The question here is which biaxial strain in the (001) plane brings the volume per atom of RbNbO3 (Amm2) to 12.9 Å³ within 0.1 Å³, and we address it with PBEsol in VASP 6.6.1. Only the settings -4.5, -3, -1.5 and 0 % were available for the calculations, and any answer must be drawn from them.

We begin at 0 %, which yields 13.4 Å³.

The value so far was too high. Because stretching a crystal usually gives it more volume, the next run used -3 %, which gave 12.9 Å³. The value is therefore acceptable, and the search concludes after two runs in total.